A target formation energy among crystals that contain magnesium

The question is which of 11 crystals that contain magnesium reaches a formation energy of -1.11 eV/atom, with a tolerance of 0.10 eV/atom. r2SCAN calculations in GPAW test one candidate at a time.

Each candidate's mean nearest-neighbour distance is known from earlier calculations and appears in the following table.

```
candidate              mean nearest-neighbour distance (Å)
MgCdHgTe3 (Imm2)                                      2.82
Mg4TeSe3 (P-43m)                                      2.61
Sr4MgCdSi4O14 (P-4)                                   1.81
MgSiO3 (R-3)                                          1.81
Mg5In (R32)                                           3.15
MgScGa (half-Heusler)                                 2.80
K2MgC2O6 (R-3m)                                       1.62
Mg5HgTe3S3 (P3m1)                                     2.58
Mg4Te3Se (P-4m2)                                      2.72
CaMg2Pb (P4/mmm)                                      3.17
MgHfN2 (I4_1/amd)                                     2.20
```

Earlier results for crystals that contain magnesium link mean nearest-neighbour distance and formation energy: where the mean nearest-neighbour distance is larger, the formation energy is mostly higher. This rule guides the search. Calculated first, MgCdHgTe3 gives a formation energy of -0.61 eV/atom. Since the value is too high, Mg5HgTe3S3 follows, with its smaller mean nearest-neighbour distance of 2.58 Å. The result is -1.08 eV/atom. This crystal is the one that was looked for, so the search ends here.